Calculations with HSE06@PBE in GPAW are used to search 14 films with (11-20) faces for one with an ionisation energy of 4.16 eV, within 0.10 eV. Only one candidate is calculated at a time. The geometries were taken from an earlier relaxation carried out with r2SCAN. Earlier calculations give the band gap of the candidates, which is tabulated below.

| candidate | crystal structure | film | band gap (eV) |
|---|---|---|---|
| AlP(11-20) | wurtzite | 11.6 Å | 2.6 |
| BaCd2P2(11-20) | P-3m1 | 4.5 Å | 1.7 |
| BaMgC2O6(11-20) | R-3m | 5.0 Å | 5.8 |
| AlAs(11-20) | wurtzite | 6.0 Å | 1.8 |
| SrGaSiH(11-20) | P3m1 | 6.3 Å | 0.4 |
| Zn2HgTe3(11-20) | P3m1 | 6.6 Å | 2.1 |
| KBiS2(11-20) | R-3m | 4.2 Å | 3.1 |
| YTeCl(11-20) | P6_3mc | 6.4 Å | 2.6 |
| Cs2O(11-20) | R-3m | 14.4 Å | 2.1 |
| InAlN2(11-20) | P3m1 | 5.0 Å | 1.7 |
| MgZn2Te3(11-20) | P3m1 | 8.7 Å | 2.8 |
| MgCdSeS(11-20) | P3m1 | 6.3 Å | 3.3 |
| CdZnS2(11-20) | R3m | 7.9 Å | 3.0 |
| AlInAs2(11-20) | R3m | 8.4 Å | 1.9 |

Earlier results for films with (11-20) faces show a tendency for a larger band gap to go with a higher ionisation energy, and this tendency guides the search.

For BaMgC2O6(11-20), taken first, the ionisation energy comes out as 7.86 eV. The value lies above the target. A candidate with a smaller band gap is therefore needed, and Zn2HgTe3(11-20), with 2.1 eV, is calculated, giving 5.61 eV. This is too high, so a crystal with a smaller band gap is taken next: SrGaSiH(11-20), whose band gap is 0.4 eV. It gives 4.13 eV. This result is within the tolerance of the target, so the search among the crystals is complete.